**A hunt through crystals that contain calcium for a target effective electron mass**

Which of 13 crystals that contain calcium has an effective electron mass of 0.316 mₑ, within 0.020 mₑ? To find out, we calculate the effective electron mass with PBEsol in Quantum ESPRESSO 7.5, one candidate at a time.

From previous calculations, the candidates have these values of band gap:

\begin{tabular}{lrr}
\hline
candidate & structure & band gap (eV) \\
\hline
KCaZrNbO6 & F-43m & 2.37 \\
CaZn2P2 & P-3m1 & 0.72 \\
Sr2CaMgF8 & I4/mmm & 6.26 \\
Ca6AsPN2 & Pmn2\_1 & 1.00 \\
Ca4CdO5 & Immm & 2.62 \\
Ca2MgC3N6 & C2/m & 3.59 \\
CaSeO4 & F-43m & 2.69 \\
SrCaI2F2 & R-3m & 2.90 \\
Ba2CaTi3O9 & Cmm2 & 1.93 \\
SrCa2Sb2 & P-3m1 & 1.07 \\
CaBr2 & rutile & 4.35 \\
Ca2NF & P-3m1 & 1.67 \\
Ca4Se3S & Pm-3m & 1.94 \\
\hline
\end{tabular}

For crystals that contain calcium, earlier results show that band gap and effective electron mass tend to rise together: a larger band gap mostly means a larger effective electron mass. We use this to pick the next candidate.

1. First up is KCaZrNbO6, and its effective electron mass is 0.471 mₑ.
2. That is too high, so the next pick has a smaller band gap: Ca6AsPN2, at 1.00 eV. It gives 0.401 mₑ.
3. The result is above the target, so we turn to a crystal with a smaller band gap, namely CaZn2P2 (0.72 eV), which gives 0.325 mₑ.

This is the crystal we were looking for.